# Finding the biaxial strain in the (0001) plane that gives MoN (WC type) a chosen volume per atom

At which biaxial strain in the (0001) plane does the volume per atom of MoN (WC type) reach 10.35 Å³, within 0.02 Å³? This section answers the question with r2SCAN calculations in VASP 6.6.1. The set of allowed settings is limited to 0, +0.8, +1.6 and +2.4 %.

The first run, at 0 %, gives 10.11 Å³. To correct a value that is too low, we use the fact that stretching a crystal usually gives it more volume. This leads to +1.6 %, and the run gives 10.34 Å³. This meets the tolerance, and the search finishes.